# Screening of crystals of two elements for a target density

A density of 3.608 g/cm³, within 0.400 g/cm³, is the target for a search among 16 crystals of two elements. Each candidate is calculated in turn with PBE in VASP 6.6.1.

Known values of mean atomic mass for all candidates are given in the following table.

```
candidate           mean atomic mass (u)
Li3Zn2 (Cmmm)                       30.3
Au7Pt9 (P1)                        195.9
B2P (R-3m)                          17.5
NdHf (CsCl type)                   161.4
NaSr (Fd-3m)                        55.3
B2Se (cubic Laves)                  33.5
DyBe (P2_1/c)                       85.8
ZrSi7 (P-6m2)                       36.0
Mo3Si (ReO3 type)                   79.0
CsW (zinc blende)                  158.4
Cr2W (P6/mmm)                       95.9
InSb3 (P4/mmm)                     120.0
ScSi (rock salt)                    36.5
LiSe4 (P4/mmm)                      64.6
SrTi (P4/mmm)                       67.7
AgW (rock salt)                    145.9
```

The choice is guided by earlier results for crystals of two elements, in which a higher mean atomic mass mostly came with a higher density. Calculation of the first candidate, NdHf, yields 9.794 g/cm³. A lower mean atomic mass is sought because the last value is too high. The candidate DyBe (85.8 u) is taken and gives 7.284 g/cm³. As the last value lies above the target, ZrSi7, with a lower mean atomic mass of 36.0 u, follows. It yields 3.767 g/cm³. This result is close enough to 3.608 g/cm³, and the crystal is taken as the one sought. In total, three runs were made.